The aim here is to find at which pressure the volume per atom of ZnO (rock salt) comes to 9.416 Å³, within 0.030 Å³. I answer this with PBEsol calculations in Quantum ESPRESSO. Calculations can be carried out only at the following settings: 0, 3, 6 and 12 GPa.

I began at 0 GPa and obtained 9.713 Å³. The value obtained so far was too high. Since pressure lowers the volume per atom, I chose 6 GPa as the next setting, which gave 9.428 Å³. With this value inside the tolerance, I stopped the search after two runs in total.